Among 16 films that contain sodium, which one reaches a work function of 3.7 eV, within 0.1 eV? Calculations with PBE in GPAW go through them one at a time.

The table below shows each candidate's mean nearest-neighbour distance, as found in earlier calculations.

| candidate | crystal structure | film | mean nearest-neighbour distance (Å) |
|---|---|---|---|
| NaTl(110) | CsCl type | 8.1 Å | 3.283 |
| Na3HgPb2(001) | – | 8 Å, Pb at the surface | 3.119 |
| Na3Au2Hg(001) | – | 8 Å, Au at the surface | 3.037 |
| Na4PdPtAs4(100) | C2/m | 13.6 Å | 2.724 |
| NaMo3Se3(0001) | P6_3/m | 11.3 Å | 2.660 |
| NaCr2CuSe4(11-20) | – | 8 Å, Cu at the surface | 2.422 |
| NaBi(110) | P4/mmm | 4.9 Å | 3.228 |
| NaNbS2(10-10) | P6_3/mmc | 8.9 Å | 2.546 |
| Na2Mn3Al5Ge5(100) | – | 10 Å, Na at the surface | 2.587 |
| NaZnSb(100) | P4/nmm | 11.2 Å | 2.863 |
| NaHg(001) | – | 8 Å, Hg at the surface | 3.136 |
| NaCdAu2Ge2(100) | Imm2 | 8.6 Å | 2.707 |
| NaSn2As2(11-20) | R-3m | 6.1 Å | 2.735 |
| NaLaGa8(010) | C2/m | 8.9 Å | 2.759 |
| Na2Au3(100) | Immm | 9.5 Å | 2.842 |
| NaAlGe(100) | P4/nmm | 6.3 Å | 2.764 |

The choice is guided by a trend seen earlier for films that contain sodium: those with a larger mean nearest-neighbour distance tend to have a smaller work function.

For the first candidate, NaBi(110), the calculated work function is 3.0 eV.

Since the value falls short, we turn to Na3Au2Hg(001), with a smaller mean nearest-neighbour distance of 3.037 Å. The result is 3.1 eV.

The result is below the target. Moving to a smaller mean nearest-neighbour distance, we try NaZnSb(100) (2.863 Å), which gives 3.6 eV.

This is the crystal we were looking for, found after three runs.